# How to find the number of layers that gives MoSe2 (R3m) a wanted band gap

We want to find the number of layers at which MoSe2 (R3m) has a band gap of 0.82 eV, allowing 0.04 eV either way. Each run is a calculation with rev-vdW-DF2 in CP2K. The structures used here were relaxed beforehand with PBE+D3(BJ), another method. Runs are available at 1, 2, 3 and 4 layers and at no other settings.

The first run, at 2 layers, gives 1.10 eV. We are above the target, so we need a second point to see the trend. At 1 layer we get 1.57 eV. The last step went the wrong way, so we go to the other side, to 4 layers. This gives 0.82 eV. That result is close enough to 0.82 eV, and we can stop.